Calculations with GPAW 26.7.0, using HSE06@PBE, are employed to determine the biaxial strain in the (0001) plane at which the band gap of ZnTe (P6_422) equals 0.834 eV to within 0.020 eV. Before these calculations, the structures were relaxed using PBEsol. Calculations are, however, available only at 0, +0.75, +1.5 and +2.25 %, so the answer must be drawn from these settings alone.

At 0 %, the calculation yields 1.280 eV.
+0.75 % is taken next, because the first run, made at the outermost setting, returned a value that was too high and so left only one direction open. The value at +0.75 % is 1.128 eV.
On a linear estimate, the target should be met at approximately +2.20 %. The closest setting on offer is +2.25 %, and there the result is 0.839 eV.
As this is within the tolerance of the target, the search is complete, having required three runs in all.